### Finding the biaxial strain in the (001) plane that gives ZrTi3NbN5 (I4mm) its desired strain normal to the plane

The aim here is to find the biaxial strain in the (001) plane at which ZrTi3NbN5 (I4mm) attains a strain normal to the plane of -0.70 %, to within 0.10 %. The answer comes from calculations with PBE, run in the unnamed plane-wave code. Calculations are available only at the following settings: -3, -1.5, +1.5 and +3 %.

A first calculation at +3 % yields -1.26 %. It is well established that a crystal that is stretched in a plane usually gets thinner across it. As the current result was too low, the setting -1.5 % was the sensible next choice, and it returned 0.76 %.

A straight line through the previous two results meets the target at approximately +1.8 %. Running at the nearest available setting, +1.5 %, gives -0.64 %. With this result inside the tolerance, the search is complete after three runs.